Which crystal to pick among films with (001) faces for a target electron affinity

This entry follows a search among 15 films with (001) faces for an electron affinity of 3.949 eV, to within 0.100 eV. Each candidate was calculated in turn with PBEsol in ABINIT.

Previous calculations already provide the band gap for all candidates. They are collected in the table.

| candidate | crystal structure | film | band gap (eV) |
|---|---|---|---|
| AlPO4(001) | P2_1 | 4.5 Å | 5.7 |
| BaTiS4(001) | C2/c | 11.1 Å | 1.2 |
| LiI(001) | rock salt | 14.8 Å | 4.2 |
| Sc4InN5(001) | I4/m | 4.5 Å | 1.4 |
| KI(001) | – | 8 Å, K at the surface | 3.8 |
| BaO(001) | rock salt | 14.0 Å | 2.0 |
| Si(001) | diamond | 12.2 Å, H-capped | 1.0 |
| CsI(001) | – | 8 Å, Cs at the surface | 4.0 |
| AlN(001) | rock salt | 16.2 Å | 3.4 |
| TlI(001) | – | 8 Å, Tl at the surface | 3.0 |
| BaTiAg2Se4(001) | I222 | 8.4 Å | 1.1 |
| LiGaO2(001) | P4_12_12 | 9.6 Å | 2.7 |
| Ti3Se2O4(001) | – | 7 Å, Se at the surface | 0.6 |
| CaO(001) | – | 14 Å, Ca at the surface | 3.1 |
| SrCa2O3(001) | – | 14 Å, Sr at the surface | 2.0 |

Among films with (001) faces, a larger band gap has mostly gone with a smaller electron affinity in earlier results, and the search uses this.

1. Starting with SrCa2O3(001), the calculated electron affinity is 1.035 eV.
2. That is too low, so a crystal with a smaller band gap comes next: Ti3Se2O4(001), with a band gap of 0.6 eV. It gives 5.570 eV.
3. The last two results, joined by a straight line, suggest a band gap of about 1.1 eV. The nearest candidate still available is BaTiAg2Se4(001) at 1.1 eV. It gives 4.362 eV.
4. Drawing a straight line through the two most recent results gives a band gap of roughly 1.3 eV. Among those left, Sc4InN5(001) (1.4 eV) is nearest, and its result is 2.516 eV.
5. The result lies below the target. We therefore moved to a smaller band gap and tried BaTiS4(001) (1.2 eV), which gives 4.014 eV.

That settles it. This crystal is the one looked for, after five runs in total.